## Search over strain along [110] under uniaxial stress for the wanted volume per atom of NaCl (rock salt)

This part of the work searches over strain along [110] under uniaxial stress for NaCl (rock salt) until its volume per atom matches 21.80 Å³ to within 0.02 Å³, using PBEsol calculations in VASP. The available settings are -1.6, -0.8, 0, +0.8 and +1.6 %, and nothing in between can be run.

Starting from 0 %, we get 21.89 Å³.

So far the result is too high. Since stretching a crystal usually gives it more volume, we moved to −0.8 % next, and that gave 21.81 Å³. That result falls inside the tolerance, which completes the search.